# Finding the biaxial strain in the (110) plane that gives RhRu3 (Cu3Au type) a chosen density of states near the Fermi level

We want to know at which biaxial strain in the (110) plane the density of states near the Fermi level of RhRu3 (Cu3Au type) comes to 0.97 states/eV per atom, allowing a deviation of 0.01 states/eV per atom. Calculations with PBEsol in the unnamed code give the answer. You may choose only among 0, +1, +2 and +3 %, since no other settings can be run.

A first calculation at +3 % yields 1.04 states/eV per atom.

The first run was made at an extreme setting, and the result was above the target. This leaves settings on one side only. We therefore try +1 % next and obtain 0.97 states/eV per atom. That is close enough to 0.97 states/eV per atom, and no further runs are needed.